# Adjustment of the density of HfTiO4 (P2_1) by biaxial strain in the (001) plane

At which biaxial strain in the (001) plane does the density of HfTiO4 (P2_1) come to 7.505 g/cm³, to within 0.010 g/cm³? Calculations with PET-OMat-S in UPET are used to answer this. Calculations are available only at the following settings: -1.6, -0.8, 0, +0.8 and +1.6 %.

The search begins at 0 %, where the result is 7.432 g/cm³. So far the result is too low. It is known that stretching a crystal usually lowers its density. The search therefore moves to -1.6 %, which yields 7.574 g/cm³. From the last two runs, a linear estimate puts the target at about -0.82 %. Of the settings available, -0.8 % lies closest, and there the result is 7.500 g/cm³. This lies within the tolerance around the target of 7.505 g/cm³, and the search ends after three runs.